The task is to find which of 15 crystals of space group P1 has a Young's modulus of 95.75 GPa, within 7.00 GPa. The Young's modulus is calculated for one candidate at a time, with MACE-MPA-0 in MACE 0.3.16.

The volume per atom of every candidate is known from earlier calculations. It is listed below.

```
candidate       volume per atom (Å³)
Ni2PtRuSi2Ge2                 14.239
PdPt3Bi3Sb5                   24.707
Li2In2SiGe3O12                12.422
ZrHf2Ge3N8                    12.726
Ta2SbAsO8                     13.774
MgGeSbAs                      28.792
Rb3KSn2I12                    45.978
Sc2Al4GaInO12                 11.422
GaInAg2TeSe3                  28.866
LuTaO4                        12.794
Mg3ZnHg2Se6                   27.753
NiRuSiGe                      12.921
Ba4SiGe3O12                   17.548
Al5Sb2AsP2                    24.354
Ta4Nb2C2N                     13.897
```

The candidates are crystals of space group P1. For such crystals of space group P1, earlier results link a larger volume per atom with a lower Young's modulus in most cases. The choice relies on this link.

The search starts with LuTaO4. The result is 169.44 GPa. The result is too high. Next comes Al5Sb2AsP2, with a larger volume per atom of 24.354 Å³. Its value is 90.22 GPa. This is the crystal sought. The search is complete.